### Tuning the band gap of AlN (wurtzite) by strain along [1-100] under uniaxial stress

Calculations with r2SCAN in GPAW 26.7.0 are used to find the strain along [1-100] under uniaxial stress that brings the band gap of AlN (wurtzite) to 4.890 eV, within 0.008 eV. The geometries come from an earlier relaxation with PBEsol. Calculations can be done at -0.5, 0, +0.5 and +1 % and at no other setting.

Starting at 0 %, the result is 4.907 eV. With the value too high and the direction unknown after one run, the next run is at +0.5 %. It yields 4.868 eV. The search ends without a setting within the tolerance. Between 0 % and +0.5 %, which are adjacent, the result crosses 4.890 eV, and 0 % comes closest with 4.907 eV. Interpolating linearly between them gives roughly +0.22 %.